We searched for the biaxial strain in the (0001) plane that brought the minimum direct gap of SrMgSe2 (R-3m) to 2.168 eV, to within 0.020 eV, using PBEsol+D3 calculations in SIESTA 5.4.2. Only a fixed set of settings was available for the simulations: -1.5, -0.75, 0, +0.75 and +1.5 %.

The initial run was made at 0 % and gave 2.375 eV. The value was above the target, but one run gave no direction, so the next was made at +0.75 %, giving 2.280 eV. Fitting a straight line to the last two runs gave an estimate of about +1.63 %. The closest available setting was +1.5 %, and it yielded 2.179 eV. The value was within the tolerance of the target, which ended the search after three runs.